Calculations with PBE in GPAW are used to find, among 13 crystals that contain scandium, one with a band gap of 4.7 eV within 0.2 eV. Each calculation treats a single candidate. All calculations use structures relaxed beforehand with LDA. The table below gives the known mean atomic mass of every candidate.

| candidate | mean atomic mass (u) |
|---|---|
| ScTaSi2O8 (I-4m2) | 34.2 |
| Sc3PO7 (R3m) | 25.3 |
| ScTa2Fe (P4/mmm) | 115.7 |
| YSc5N6 (P-3m1) | 33.1 |
| ScGeSbTe4 (I-4m2) | 107.1 |
| YScGaN3 (P3m1) | 40.9 |
| Sc2GaInO6 (P-3m1) | 37.0 |
| ScInN2 (P3m1) | 46.9 |
| ScAlO3 (R-3) | 24.0 |
| ScTaO4 (P-4m2) | 48.3 |
| ScGaIn2O6 (R3) | 44.0 |
| ScZrInCo2 (Cmmm) | 73.8 |
| ScInN2 (C2/m) | 46.9 |

Within crystals that contain scandium, those with a higher mean atomic mass have in earlier results mostly shown a smaller band gap. The next candidate is chosen with this in mind.

Sc2GaInO6 is calculated first and gives 2.4 eV. This is too low, so a crystal with a lower mean atomic mass is taken next: Sc3PO7, with a mean atomic mass of 25.3 u. It gives 4.8 eV. With 4.8 eV, Sc3PO7 satisfies the target, and the search is complete after two runs.